Selection of a crystal by work function from films that contain germanium

Calculations with PBEsol in GPAW are made for one candidate at a time, to find which of 13 films that contain germanium has a work function of 3.6 eV within 0.1 eV.

For each candidate, the mean nearest-neighbour distance from earlier calculations is shown in the table.

```
candidate         crystal structure                    film  mean nearest-neighbour distance (Å)
Ni3SiGe2(001)                     –  9 Å, Si at the surface                                2.291
CaBe2Ge2(110)                P4/nmm                   4.0 Å                                2.394
PtGe4(001)                   P4/nbm                   9.7 Å                                2.577
BaMg2Ge2(100)                I4/mmm                   9.2 Å                                2.796
ZrGe(100)                 NiAs type                   5.6 Å                                2.678
CaSiGe(11-20)                   R3m                   5.8 Å                                2.619
W3Si5Ge(001)                     C2                  13.3 Å                                2.501
Hf2Ge(101)                   I4/mcm                  10.3 Å                                2.742
Si3GeSnC3(11-20)               P3m1                   5.0 Å                                1.909
Cu2GeSe3(100)                  Imm2                   7.9 Å                                2.353
HfTiSi2Ge2(110)                F222                   6.5 Å                                2.502
Ta3SiGe5(001)                    C2                  20.1 Å                                2.617
NiGe(100)                      Pnma                   7.9 Å                                2.349
```

Among films that contain germanium, a smaller work function is mostly seen where the mean nearest-neighbour distance is larger, according to earlier results. This guides the selection. For HfTiSi2Ge2(110), taken first, the work function is found to be 4.6 eV. As the value is too high, BaMg2Ge2(100) is calculated next, its mean nearest-neighbour distance being larger at 2.796 Å. The result is 3.2 eV. With a straight line through the last two results, the target is placed at a mean nearest-neighbour distance of about 2.712 Å. Of the candidates left, Hf2Ge(101) is nearest, at 2.742 Å, and the result is 3.6 eV. The target value of 3.6 eV is reached with this crystal, after three runs in total.